Tuning the density of states near the Fermi level of Si3GeC2 (I-4m2) by thickness of a film with (100) faces

Calculations with PBE in CP2K are used to find the thickness of a film with (100) faces that gives Si3GeC2 (I-4m2) a density of states near the Fermi level of 0.312 states/eV per atom, with a tolerance of 0.010 states/eV per atom. Structural relaxation had been carried out beforehand with PBEsol. Runs are available at 4.9, 6.5, 8.1 and 9.8 Å and at no intermediate or further settings.

A first run at 6.5 Å results in 0.195 states/eV per atom.

The value is below the target, and the direction of change is not yet known, so a second run is done at 4.9 Å, giving 0.314 states/eV per atom.

Since this is close enough to 0.312 states/eV per atom, the search is complete.